Elastic constant C44 across crystals of four elements: search for a target value

Goal: among 16 crystals of four elements, find one with an elastic constant C44 of 97.22 GPa within 4.00 GPa. Each candidate is calculated in turn with LDA using SIESTA 5.4.2.

Known values of the formation energy, from earlier calculations, for each candidate:

\begin{tabular}{lr}
\hline
candidate & formation energy (eV/atom) \\
\hline
SiGeSn2O8 (I-4m2) & -2.06 \\
LiAgGeN2 (P-4m2) & -0.10 \\
TiSnPb2O6 (Fm-3m) & -2.28 \\
SiPbBiSb (R3m) & 0.24 \\
Na2MgZnAs2 (P-4m2) & -0.55 \\
AlIn2Sb2P (I-4m2) & -0.13 \\
Ba2NaBrO6 (Fm-3m) & -1.90 \\
ScBiTeSe2 (R3m) & -0.90 \\
CdAg2GeTe4 (I-42m) & -0.01 \\
Ba2TaPO6 (P4/mmm) & -2.98 \\
YSc2InN4 (I-4m2) & -1.86 \\
LiAgPbN2 (P-4m2) & 0.34 \\
Mg2ZnAsP (P3m1) & -0.49 \\
Hf2BrN2Cl (R3m) & -2.35 \\
GaInAsN (P3m1) & -0.27 \\
CuTeCN (P6\_3mc) & 0.49 \\
\hline
\end{tabular}

Guiding the choice is a trend from earlier results for crystals of four elements: those with a higher formation energy mostly have a lower elastic constant C44.

A first calculation, for SiPbBiSb, returns 6.41 GPa. Since the result falls short of the target, Hf2BrN2Cl follows, with a lower formation energy of -2.35 eV/atom, and yields 11.27 GPa. Too low. Turning to a lower formation energy, the next candidate is Ba2TaPO6 (-2.98 eV/atom), which gives 96.13 GPa. After three runs, Ba2TaPO6 gives 96.13 GPa, which meets the target of 97.22 GPa.